This entry searches for the pressure at which the lattice parameter a of Ta2CrN3 (P-62m) is 5.1122 Å, allowing 0.0030 Å. LAK calculations in VASP supply the values. The setup allows runs at 0, 3, 6, 9 and 12 GPa, with no settings in between or beyond these.

The first run, at 9 GPa, gives 5.0972 Å. So far the result is too low. It is known that pressure usually shortens the lattice parameters. That points to 6 GPa as the next setting, and it gives 5.1137 Å. The target of 5.1122 Å is now met within the tolerance, so the search ends after two runs. By interpolation, the value would be exactly 5.1122 Å near 6.27 GPa.